This section searches for the biaxial strain in the (001) plane that brings the in-plane stress of Pb3SeS2 (I4/mmm) to -0.7 GPa, within 0.1 GPa. All runs use PET-OMat-S in UPET. The calculations are possible at -1, -0.5, +0.5 and +1 % and at no other setting.

The first run, at +0.5 %, gives 0.6 GPa. So far the result is too high. We know that more stretching needs more tensile stress. This points to -0.5 %, which yields -0.7 GPa. Since the value is within the tolerance, the search ends.